At what biaxial strain in the (0001) plane does Al2InN3 (P3m1) have a band gap of 1.153 eV, within 0.020 eV? WC runs in FLEUR MaX-R8.1 are used to find out. Before these calculations, all structures had been relaxed with PBEsol. Runs are possible only at -4.5, -3, -1.5 and 0 %.

Starting at -3 % yields 0.971 eV. Too low so far. With a single point the direction is unknown, so -4.5 % is tried next, giving 0.825 eV. The last two results, joined by a straight line, point to about -1.1 %. At -1.5 %, the closest setting, the value is 1.080 eV. By a linear estimate, the target lies near -0.6 %. The next run uses the nearest setting, 0 %, and returns 1.154 eV. Close enough to 1.153 eV. The search stops after four runs.